## Adjusting the biaxial strain in its plane to obtain a given film height in PtSnSe2S2 (single layer)

I looked for the biaxial strain in its plane at which the film height of PtSnSe2S2 (single layer) reaches 3.112 Å, within 0.008 Å, by calculating it with PBEsol in VASP. Only 0, +1.5, +3 and +4.5 % can be used as settings.

A first run at +4.5 % results in 2.955 Å. The value from the first run, taken at an end of the range, was too low. The settings left to try all lie on the same side of it. Of these, +3 % is next, with a result of 3.007 Å.

A straight line through the last two runs reaches the target at about 0.0 %. The nearest available setting is 0 %, which gives 3.108 Å. With 3.108 Å at 0 %, the target is met after three runs.